We want the volume per atom of CsPbBr3 (cubic perovskite) to equal 41.854 Å³, within 0.010 Å³. The setting we vary is the strain along [111] under uniaxial stress. Each run is an r2SCAN calculation in VASP 6.6.1. Only the following settings can be chosen for a run: -1.6, -0.8, 0, +0.8 and +1.6 %.

We begin at -0.8 %. The first run gives 41.924 Å³. The current value is too high. Here the physics helps, since stretching a crystal usually gives it more volume. The next setting is therefore -1.6 %. It gives 41.851 Å³. This value lies within the tolerance. The search ends after two runs.